The target is a band gap of 3.780 eV, with a tolerance of 0.070 eV, among 13 sheets that contain tin. Each candidate is calculated in turn with r2SCAN in GPAW 26.7.0.

Listed below is the mean nearest-neighbour distance of the candidates, as found in earlier calculations.

\begin{tabular}{lr}
\hline
candidate & mean nearest-neighbour distance (Å) \\
\hline
HfSnO3 & 2.098 \\
WSnSeS3 & 2.466 \\
PtSnTe4 & 2.740 \\
Pt2SnTe4S2 & 2.553 \\
Sn3TeSe4S & 2.695 \\
MoSnTe4 & 2.825 \\
ZrSnTe2Se2 & 2.749 \\
ZnSnO2 & 2.013 \\
ZrHfSn2Te8 & 2.897 \\
HfSnTe2Se2 & 2.740 \\
Pt2SnTeSe3S2 & 2.487 \\
WSnSe4 & 2.577 \\
HgSnSe2 & 2.611 \\
\hline
\end{tabular}

Guided by earlier results for sheets that contain tin, the search assumes that a larger mean nearest-neighbour distance mostly means a smaller band gap. The search begins with Sn3TeSe4S, which gives 0.421 eV. The result falls short of the target. Moving to a smaller mean nearest-neighbour distance, the next candidate is HfSnO3 (2.098 Å), which gives 3.829 eV. This is the crystal that was looked for, so the search ends here.